For Li2TaNbO6 (R3), the pressure required for a band gap of 5.596 eV within 0.007 eV is located by successive HSE06@PBE runs in GPAW. Geometries were taken from a preceding PBEsol relaxation. Calculations are available only at the following settings: 0, 1.5, 3, 4.5 and 6 GPa.

An initial run at 0 GPa gives 5.463 eV. With the first result, obtained at the end of the range, lying below the target, the remaining candidates all lie on one side. 1.5 GPa follows and yields 5.499 eV.

Taking the last two results as linear gives about 5.5 GPa for the target. The nearest available setting is 6 GPa, with 5.594 eV. This agrees with the target within the tolerance. The search ends after three runs.